Target electron affinity in films that contain phosphorus

The question is which of 13 films that contain phosphorus reaches an electron affinity of 5.1 eV, with a tolerance of 0.1 eV. Candidates are calculated individually with LDA in Quantum ESPRESSO. For each candidate, the mean nearest-neighbour distance from earlier calculations is given below.

\begin{tabular}{lrrr}
\hline
candidate & crystal structure & film & mean nearest-neighbour distance (Å) \\
\hline
Ga3AsP2(100) & I-4m2 & 5.8 Å & 2.343 \\
Al2Ga3As2P3(11-20) & R3m & 7.8 Å & 2.345 \\
ZnSiAsP(11-20) & R3m & 3.8 Å & 2.210 \\
K3P(0001) & P6\_3/mmc & 9.7 Å & 3.220 \\
B2PN(11-20) & R3m & 5.8 Å & 1.563 \\
B5As2P3(110) & – & 8 Å, As at the surface & 1.917 \\
InBP2(11-20) & R3m & 7.2 Å & 2.067 \\
Al2Ga3P5(010) & Cm & 3.8 Å & 2.267 \\
RuP4(001) & P-1 & 18.5 Å & 2.202 \\
Al3In2As3P2(11-20) & R3m & 8.1 Å & 2.420 \\
GaAlP2(100) & P-4m2 & 9.6 Å & 2.323 \\
Ga3As2P(10-10) & – & 10 Å, P at the surface & 2.354 \\
GaIn2P3(100) & Imm2 & 4.0 Å & 2.344 \\
\hline
\end{tabular}

The candidates are films that contain phosphorus. For such films that contain phosphorus, earlier results link a larger mean nearest-neighbour distance with a smaller electron affinity in most cases. The choice relies on this link. For the first candidate, Ga3As2P(10-10), the electron affinity comes out as 4.3 eV. Since the value is below the target, a crystal with a smaller mean nearest-neighbour distance is chosen next. This is InBP2(11-20) (2.067 Å), which gives 4.7 eV. Fitting a straight line to the last two points gives a target mean nearest-neighbour distance near 1.780 Å. B5As2P3(110), with 1.917 Å, is the nearest candidate left and gives 5.1 eV. This crystal is the one that was looked for, and the search ends here.